Among 13 crystals that contain indium, which one reaches a density of 4.4 g/cm³, to within 0.1 g/cm³? Candidates are calculated one by one with PBE in VASP. The following table gives the known mean atomic mass for every candidate.

| candidate | structure | mean atomic mass (u) |
|---|---|---|
| InTl2SbS4 | P-42m | 96.70 |
| AlIn4Sb4As | P1 | 104.82 |
| Al2In4Sb3As3 | Cm | 91.94 |
| InSn3 | Cu3Au type | 117.74 |
| In2O | Pn-3m | 81.88 |
| Ga3In4P7 | R3m | 63.23 |
| Ga2In5Sb7 | R3m | 111.85 |
| AlIn5N6 | Cm | 57.09 |
| In5P4N | R3m | 71.20 |
| In4SbAsP2 | C2 | 89.74 |
| Ga3InTe4 | I-42m | 104.30 |
| Al3Ga2InN6 | Pm | 34.94 |
| InCuPt2 | P4/mmm | 142.13 |

Among crystals that contain indium, the mean atomic mass and the density have mostly risen together in earlier results: where the mean atomic mass is higher, the density is usually higher. The search uses this as a guide. First candidate: AlIn4Sb4As, with a density of 5.2 g/cm³. The result is above the target. I turn to a crystal with a lower mean atomic mass, InTl2SbS4 (96.70 u), which gives 5.3 g/cm³. The result for InTl2SbS4 goes against the guide, so mean atomic mass cannot be the only factor. The search continues from here. Since the value is too high, a lower mean atomic mass is needed. Al2In4Sb3As3 has 91.94 u and gives 5.0 g/cm³. Too high, so I pick In2O, whose mean atomic mass is lower at 81.88 u. Its result is 6.0 g/cm³. The result for In2O moved away from the target, against the rule of thumb, so mean atomic mass is not all that matters. The search continues. Since the value is too high, a lower mean atomic mass is needed. In5P4N has 71.20 u and gives 4.9 g/cm³. A straight line through the last two results puts the target at a mean atomic mass of about 66.35 u. Of those left, Ga3In4P7 comes nearest (63.23 u). It gives 4.4 g/cm³. So this is the crystal that fits the target of 4.4 g/cm³. The search ends after six runs.